# Determination of the pressure at which K3Sb (P6_3/mmc) attains a specified minimum direct gap

A value of the pressure is sought for which K3Sb (P6_3/mmc) has a minimum direct gap of 1.02 eV, within 0.02 eV. The minimum direct gap is calculated with r2SCAN using VASP. Runs are limited to the following settings: 0, 1, 2 and 4 GPa.

The search is begun at 0 GPa, where 0.82 eV is found. The first run was made at an extreme of the available settings, and the value obtained was too low. Only the settings on one side therefore remain, and 2 GPa is taken next. It gives 1.03 eV.

With this result inside the tolerance, the search is complete after two runs. From interpolation between the runs, about 1.90 GPa is estimated for exactly 1.02 eV.